A target mean nearest-neighbour distance among crystals of three elements

Among 12 crystals of three elements, we look for one with a mean nearest-neighbour distance of 3.2720 Å ± 0.0500 Å. Candidates are calculated one by one with LAK in VASP. The table lists the known mean atomic mass of each candidate.

| candidate | mean atomic mass (u) |
|---|---|
| CoNiSi4 (P4/mmm) | 38.33 |
| CsGeBr3 (cubic perovskite) | 89.05 |
| Mg2AsCl (R3m) | 39.75 |
| SiSnC2 (P-4m2) | 42.70 |
| SiGeO4 (P2_1) | 27.45 |
| Al3Ni2Rh (P-3m1) | 50.21 |
| Mg3Ag2Se4 (P-43m) | 67.17 |
| ScGaO3 (R3m) | 32.54 |
| Si3GeO8 (C2/m) | 23.74 |
| Si2GeSn (P-4m2) | 61.88 |
| Tl3BrCl2 (P-6m2) | 127.32 |
| HfTiC2 (R-3m) | 62.59 |

For crystals of three elements, a higher mean atomic mass has mostly gone with a larger mean nearest-neighbour distance in earlier results, and the choice follows this.

The first candidate is SiGeO4. Its mean nearest-neighbour distance comes out as 1.6340 Å. To raise the result, the next crystal has a higher mean atomic mass: Tl3BrCl2, 127.32 u, giving 3.2908 Å. With this result the target 3.2720 Å is met, and this crystal is the answer.